# Finding the biaxial strain in the (001) plane that gives ZnCd2SnO4 (Pm) the wanted volume per atom

I want to know at which biaxial strain in the (001) plane the volume per atom of ZnCd2SnO4 (Pm) comes to 14.690 Å³, within 0.030 Å³. To find out, I run MACE-MPA-0+D3(BJ) calculations in MACE. For this question, I am limited to -2.4, -1.2, 0, +1.2 and +2.4 %.

The first run, at 0 %, gives 15.010 Å³. My result is too high at this point. Since stretching a crystal usually gives it more volume, the next setting should be −1.2 %. It gives 14.852 Å³. The linear estimate from the last two runs puts the target at about −2.4 %. The nearest setting I can use is −2.4 %, and there I get 14.689 Å³. That is close enough to the target of 14.690 Å³, and I stop after three runs.